Goal: find the biaxial strain in the (001) plane at which the volume per atom of BaSrZr2O6 (P4/mmm) reaches 15.038 Å³, within 0.060 Å³. Calculations with PET-OMAD-S in UPET answer this. The settings open to us are limited to 0, +1.2, +2.4 and +3.6 %.

First run at 0 % gives 14.346 Å³. Current result too low, and stretching a crystal usually gives it more volume, so the search moves to +2.4 %. Result: 14.884 Å³.

Following a straight line through the last two runs, about +3.1 % should hit the target. At +3.6 %, the nearest setting available, the result is 15.163 Å³. No setting meets the target of 15.038 Å³. The results of +2.4 % and +3.6 %, neighbouring settings, lie on either side of it, but neither is within the tolerance. Closest is +3.6 %, with 15.163 Å³. A straight line between the two results reaches 15.038 Å³ at about +3.1 %.

Runs described so far, listed in the order made:

```
strain (%)  volume per atom (Å³)
0                         14.346
2.4                       14.884
3.6                       15.163
```